The question is which of 13 films that contain germanium has a work function of 4.72 eV, within 0.06 eV. The work function is calculated for one candidate at a time with PBE in GPAW 26.7.0. Below, the candidates are listed with their mean nearest-neighbour distance, taken from earlier calculations.

<table>
<tr><th>candidate</th><th>crystal structure</th><th>film</th><th>mean nearest-neighbour distance (Å)</th></tr>
<tr><td>Pt2SiGe(010)</td><td>P2_1/m</td><td>7.4 Å</td><td>2.421</td></tr>
<tr><td>Rh3SiGe2(100)</td><td>–</td><td>9 Å, Si at the surface</td><td>2.418</td></tr>
<tr><td>TaW2Si2Ge(110)</td><td>–</td><td>9 Å, Ta at the surface</td><td>2.583</td></tr>
<tr><td>BaScSiGe(010)</td><td>–</td><td>8 Å, Ge at the surface</td><td>2.753</td></tr>
<tr><td>YGe(010)</td><td>Cmcm</td><td>16.1 Å</td><td>2.850</td></tr>
<tr><td>ZnGa4PtGe4(010)</td><td>–</td><td>12 Å, Ge at the surface</td><td>2.619</td></tr>
<tr><td>Si2Ge2SnC(100)</td><td>Imm2</td><td>5.8 Å</td><td>2.112</td></tr>
<tr><td>SrAlGe(11-20)</td><td>P-6m2</td><td>8.7 Å</td><td>2.793</td></tr>
<tr><td>GeSiC2(11-20)</td><td>R3m</td><td>9.5 Å</td><td>1.722</td></tr>
<tr><td>LaCu2Ge2(100)</td><td>I4/mmm</td><td>8.5 Å</td><td>2.589</td></tr>
<tr><td>Cu2GeSe3(010)</td><td>Imm2</td><td>5.9 Å</td><td>2.370</td></tr>
<tr><td>WSiGe(010)</td><td>Cmmm</td><td>8.1 Å</td><td>2.569</td></tr>
<tr><td>SiGeC(010)</td><td>C2/m</td><td>5.1 Å</td><td>1.772</td></tr>
</table>

For films that contain germanium, earlier results suggest that a larger mean nearest-neighbour distance mostly goes with a smaller work function, and the choice of candidates follows this. The first candidate is TaW2Si2Ge(110), and its work function comes out as 4.52 eV. That is too low, so the next candidate should have a smaller mean nearest-neighbour distance: Pt2SiGe(010), with 2.421 Å. It gives 4.69 eV. That matches the target of 4.72 eV, and the search stops after two runs.